## Selection of crystals of space group P4/mmm by degree of spin polarisation near the Fermi level

The objective is to find, among 8 crystals of space group P4/mmm, a crystal whose degree of spin polarisation near the Fermi level is 17.64 % within 3.00 %. Each candidate is calculated separately with RPBE in VASP 6.6.1. Prior to these calculations, all structures were relaxed with PBE. Known values of the mean atomic mass for the candidates are as follows.

\begin{tabular}{lr}
\hline
candidate & mean atomic mass (u) \\
\hline
Co6SiGe & 56.79 \\
AlCo6Mo & 59.57 \\
NbCo6Mo & 67.81 \\
Ru6SiGe & 88.39 \\
MnCrTl2Cl6 & 72.84 \\
Fe6SiGe & 54.47 \\
Ba2TiTaO6 & 59.95 \\
Ba2VSbO6 & 54.34 \\
\hline
\end{tabular}

Previous results for crystals of space group P4/mmm suggest that a higher mean atomic mass is mostly accompanied by a lower degree of spin polarisation near the Fermi level. The next candidate is chosen on this basis. Starting with NbCo6Mo, the calculation yields a degree of spin polarisation near the Fermi level of 1.62 %. To raise the result, the next crystal has a lower mean atomic mass: Ba2TiTaO6, at 59.95 u. Its calculation gives 14.12 %. From a straight line through the previous two results, the target should lie at a mean atomic mass of about 57.74 u. The nearest remaining crystal, Co6SiGe at 56.79 u, gives 74.99 %. Drawing a straight line through the two most recent results gives a mean atomic mass of roughly 59.77 u. Among those left, AlCo6Mo (59.57 u) is nearest and yields 46.42 %. The search is closed without a match. Based on the results obtained and the rule used to guide the search, the desired crystal should have a mean atomic mass between 59.57 u and 59.95 u, but none of the remaining candidates falls in that range. The closest result was that of Ba2TiTaO6, at 14.12 %.